Finding the share of B replaced by Al that gives BN (single layer) a target electron affinity

This section determines the share of B replaced by Al for which BN (single layer) attains an electron affinity of 2.46 eV, to within 0.06 eV, using PBEsol calculations in VASP 6.6.1. Only the settings 0, 33.3, 66.7 and 100 % are available for the runs.

The initial run is made at 66.7 % and gives 2.09 eV. With the value below the target and only one run available, it is not clear in which direction to proceed, so the setting is tried at 0 % as well. This gives 1.26 eV. By a linear estimate from the two most recent runs, the target lies at about 96 %. The calculation at the nearest available setting, 100 %, gives 2.44 eV. With this result the target of 2.46 eV is met within the tolerance, and the search ends.